The biaxial strain in the (001) plane at which Si (Ia-3) reaches a target volume per atom

At which biaxial strain in the (001) plane does the volume per atom of Si (Ia-3) come to 18.293 Å³? We accept results within 0.060 Å³. The calculations use PBE in GPAW 26.7.0. The runs are limited to -2, -1, 0, +1 and +2 %.

We begin with a run at 0 %. It gives 18.543 Å³. It is known that stretching a crystal usually gives it more volume. The current value is too high, so the next setting was -2 %. This run gave 17.984 Å³.

From the last two runs, a straight line puts the target near -0.9 %. We use -1 %, which is nearest. This gives 18.261 Å³. This is within the tolerance of the target, so the search ends.